For AlGa3In2P6 (Cm), the pressure is varied until the density is within 0.02 g/cm³ of 4.84 g/cm³. The runs use PBEsol in VASP. Only the following settings can be computed: 0, 3, 6 and 9 GPa.

At 0 GPa, the first calculation gives 4.52 g/cm³.

The last result is too low. Given that pressure raises the density, the search moves to 6 GPa. This setting yields 4.85 g/cm³.

The result lies close enough to the target of 4.84 g/cm³, so no further run is needed.

From interpolation between the calculated points, 4.84 g/cm³ corresponds to roughly 5.82 GPa.